At which strain along [11-20] under uniaxial stress does Sc3Se3N (P-62m) reach a volume per atom of 20.26 Å³, within 0.02 Å³? We determine this by CHGNet 0.3.0 calculations with the chgnet package. In this protocol, the allowed settings are fixed to -1.5, 0, +1.5 and +3 %. Intermediate settings cannot be run.

We start at 0 % and obtain 20.16 Å³.

Known from physics: stretching a crystal usually gives it more volume. With the current value too low, the search moves to +1.5 % and obtains 20.27 Å³.

This lies within the tolerance around the target of 20.26 Å³, so the search ends after two runs.